### Matching a target work function within films with (100) faces that contain oxygen

Target: a work function of 6.31 eV, within 0.10 eV. Candidates: 11 films with (100) faces that contain oxygen. I calculate them one by one with PBEsol, in Quantum ESPRESSO.

Each candidate's mean nearest-neighbour distance, taken from earlier calculations, is shown below.

\begin{tabular}{lrrr}
\hline
candidate & crystal structure & film & mean nearest-neighbour distance (Å) \\
\hline
VRuO4(100) & Cmmm & 13.0 Å & 1.8834 \\
Mg3Zn2O5(100) & C2/m & 8.6 Å & 1.9780 \\
TiCrO4(100) & Cmmm & 9.6 Å & 1.8469 \\
HfSO(100) & – & 7 Å, S at the surface & 2.1654 \\
TiO(100) & C2/m & 12.3 Å & 2.0206 \\
VGeO4(100) & Cmmm & 9.5 Å & 1.8407 \\
TaCrO4(100) & Cmmm & 6.5 Å & 1.8811 \\
MoO2(100) & rutile & 6.9 Å & 1.9181 \\
TaNb3O8(100) & Cmmm & 10.4 Å & 1.9533 \\
HfNbO4(100) & I-4m2 & 4.0 Å & 1.9365 \\
Sr4Sb2O(100) & I4/mmm & 7.4 Å & 2.8239 \\
\hline
\end{tabular}

Previous results for films with (100) faces that contain oxygen link mean nearest-neighbour distance and work function. Those with a larger mean nearest-neighbour distance mostly have a smaller work function, and I choose on that basis.

I begin with HfSO(100) and get a work function of 4.18 eV. That is below the target. Next is VGeO4(100), with a smaller mean nearest-neighbour distance of 1.8407 Å. Result: 6.39 eV. That matches 6.31 eV, so the search ends here.